Target: a maximum zone-centre phonon frequency without LO shift of 358.3 cm⁻¹ for GaAs (wurtzite), within 1.0 cm⁻¹. The biaxial strain in the (0001) plane is varied, and each run is calculated with Tersoff in LAMMPS 22 Jul 2025. Results can be obtained for -3, -1.5, 0 and +1.5 %, but not for intermediate or other settings.

The run at 0 % comes first and gives 349.4 cm⁻¹. This is too low, and one run does not show which way to go. A second run at -3 % gives 365.8 cm⁻¹.

Fitting a straight line to the last two runs puts the target near -1.6 %. At -1.5 %, the nearest available setting, the result is 358.1 cm⁻¹. This is within tolerance of the target, 358.3 cm⁻¹, and the search ends after three runs.